# Selection from crystals that contain magnesium by band gap

Which of 13 crystals that contain magnesium has a band gap of 2.51 eV, within 0.20 eV? Candidates are calculated one after another with PBEsol in SIESTA 5.4.2. The calculations were based on structures previously relaxed with PBE.

For each candidate, the known mean atomic mass is given in the following table.

```
candidate,mean atomic mass (u)
Mg2CuO3 (Immm),26.69
Mg2ZnCdO4 (Cm),36.30
Mg2Zn2GeSn3O12 (R3),40.01
CaMgV2P4 (P4/mmm),36.27
MgBiSbSe4 (C2/m),95.85
Mg4ZnO5 (Immm),24.26
Mg2HfSiO6 (R3),35.12
Mg5Zn2O7 (I4/mmm),26.02
Mg2GaIn3O8 (R-3m),42.20
MgSiN2 (R-3m),20.10
Mg2ZnHgO4 (Amm2),47.32
MgZrN2 (R-3m),35.89
MgZnSi2N4 (P2/m),25.24
```

Among crystals that contain magnesium, a higher mean atomic mass has mostly been found together with a smaller band gap in earlier calculations, and the search is guided accordingly.

First, Mg2ZnHgO4 is calculated. Its band gap is 0.70 eV.

The result is too low. Mg4ZnO5, whose mean atomic mass is lower at 24.26 u, follows and gives 3.11 eV.

A linear estimate from the last two results places the target near a mean atomic mass of 30.00 u. The closest remaining candidate, Mg2CuO3 at 26.69 u, yields 0.00 eV.

Since the value is too low, MgZnSi2N4 is calculated next for its lower mean atomic mass of 25.24 u. The result is 2.39 eV.

This crystal is therefore the one that was sought, and the search ends.